## Crystals of space group P-3m1 screened for a given shear modulus

Which of 11 crystals of space group P-3m1 has a shear modulus of 50 GPa, within 5 GPa? Candidates were calculated one at a time with MACE-MPA-0 in MACE.

For each candidate the mean nearest-neighbour distance was known from earlier calculations, as listed in the following table.

```
candidate   mean nearest-neighbour distance (Å)
Sr3Ti2SnO9                               2.1350
MgCdSe2                                  2.8045
TiVN2                                    2.1012
BaMg2Bi2                                 3.0822
Cd2PbS3                                  2.7942
Mn3CdTe4                                 2.9183
MgCdTe2                                  3.0219
Au2PdSn3                                 2.8034
NiRu2                                    2.6207
Ti2Co3Si4                                2.3247
MgCdS2                                   2.6715
```

Earlier results for crystals of space group P-3m1 showed that those with a larger mean nearest-neighbour distance mostly had a lower shear modulus. This guided the choice of candidates.

For MgCdTe2, the first candidate, the shear modulus came out as 14 GPa. This was too low, so a crystal with a smaller mean nearest-neighbour distance came next: Cd2PbS3, whose mean nearest-neighbour distance was 2.7942 Å. It gave 25 GPa. From the last two results, a linear estimate placed the target near a mean nearest-neighbour distance of 2.2767 Å. The candidate closest to this, Ti2Co3Si4 with 2.3247 Å, gave 53 GPa. That result was within the tolerance, and the search among the crystals ended with this one.